**Searching over the share of Cd replaced by Zn for a wanted density of CdO (rock salt)**

We look for the share of Cd replaced by Zn at which CdO (rock salt) has a density of 7.278 g/cm³. A result within 0.060 g/cm³ of this counts as a match. All runs use LDA in SIESTA 5.4.2. Only the following settings are open to us for calculations: 0, 25, 50, 75 and 100 %. Any answer must come from one of these.

The search starts at 0 %, where the result is 8.487 g/cm³. A value that is too high at an extreme setting narrows the search a good deal: only the settings on one side are left. Following this, we move on to 25 %. The calculation gives 8.140 g/cm³.

The value moved toward the target without reaching it. The next run goes further, to 50 %, and gives 7.812 g/cm³. If we draw a straight line through the last two results, it meets the target at roughly 91 %. We take the closest available setting, 100 %, and get 7.254 g/cm³. We have reached 7.278 g/cm³ within the tolerance, and the search ends here.